Task: pick out, from 14 crystals that contain germanium, one with a mean nearest-neighbour distance of 2.529 Å (within 0.030 Å). The mean nearest-neighbour distance comes from PET-MAD-S 1.6 runs in UPET 0.3.1, one crystal per run.

The known values of mean atomic mass for the candidates are as follows.

```
candidate	structure	mean atomic mass (u)
TaGe	Pm	126.79
Si3GeC4	P3m1	25.62
Ni4SiGe	P-6m2	55.91
MoGePbO6	P312	52.42
Ir3Ge7	Im-3m	108.51
HfRhGe	P-62m	118.01
Ge3Sn	Cm	84.15
BeCdGe2As4	I-4	70.80
Si3Ge2Sn3C4	P3m1	52.81
Si5Ge3	P-43m	44.79
Y4Mg2GeSb3	Amm2	84.21
ZnGeAsP	R3m	60.98
HfSi4GeN8	Pm	33.97
W2Ge3C5	I-4m2	64.56
```

For crystals that contain germanium, earlier results link mean atomic mass and mean nearest-neighbour distance. Where the mean atomic mass is higher, the mean nearest-neighbour distance is mostly larger too. That steers the search. First up is HfRhGe, with a result of 2.605 Å. That is too high. So we pick a crystal with a lower mean atomic mass: Ir3Ge7, whose mean atomic mass is 108.51 u. It gives 2.541 Å. That matches 2.529 Å. The search ends after two runs.